Strain along [010] under uniaxial stress needed for the target mean nearest-neighbour distance of TaNb3As2P2 (Cm)

We look for the strain along [010] under uniaxial stress at which TaNb3As2P2 (Cm) has a mean nearest-neighbour distance of 2.5559 Å, within 0.0005 Å. All runs use PET-OMat-S in UPET. At present, runs can be done only at -2.4, -1.6, -0.8 and 0 %.

The first run, at 0 %, gives 2.5652 Å. The value so far is too high. Since stretching a crystal usually moves its atoms apart, the next run used -0.8 %, which gave 2.5628 Å. A linear estimate from the last two runs puts the target near -3.10 %. We run at -2.4 %, the closest available setting, and get 2.5561 Å. The target, 2.5559 Å, is met within tolerance. Search complete.

The runs described above are collected below in the order they were carried out.

```
strain (%)  mean nearest-neighbour distance (Å)
0                                        2.5652
-0.8                                     2.5628
-2.4                                     2.5561
```